The question was at which strain along [110] under uniaxial stress the volume per atom of Sr2HfSnO6 (I4/m) reaches 13.665 Å³, to within 0.010 Å³. I've tried to answer it with PBE calculations in VASP. We can run at -3, -2, -1 and 0 %, but not at anything in between or beyond those.

A first calculation at -1 % came out at 13.737 Å³. Because stretching a crystal usually gives it more volume, a value that is too high tells you which side of the range to search. I therefore went to -3 % and got 13.578 Å³. A linear estimate from the last two points puts the target at roughly -1.9 %, so the next run was at -2 %, the closest available setting, giving 13.658 Å³. That falls within the tolerance, so no further runs were needed.